This page follows a search among 10 crystals of space group Cm that contain nitrogen for a density of 5.52 g/cm³, within 0.09 g/cm³. Each candidate gets its own PBEsol calculation in VASP.

We start from the mean atomic mass, already known for all candidates:

```
candidate    mean atomic mass (u)
In4Br3N3                    74.10
ScAl3B2N6                   19.30
NaLi3Ge8N12                 33.04
AlIn4As3N2                  73.90
Sc4Ga3N7                    34.79
ZrTi3CrN5                   35.69
Nb3AlC2N2                   44.72
Ba3SrSi4N8                  45.25
Y3Ga2InN6                   50.42
Zr2Hf2CN3                   74.18
```

For crystals of space group Cm that contain nitrogen, earlier results link a higher mean atomic mass to a higher density in most cases, and we pick candidates accordingly.

We begin with ScAl3B2N6 and obtain a density of 3.16 g/cm³. This is too low, so we move to a crystal with a higher mean atomic mass: Nb3AlC2N2, with 44.72 u. It gives 6.96 g/cm³. A straight line through the last two results puts the target at a mean atomic mass of about 35.09 u. Of the crystals left, Sc4Ga3N7 comes nearest, with 34.79 u. It gives 5.48 g/cm³. This crystal meets the target of 5.52 g/cm³, so the search ends after three runs.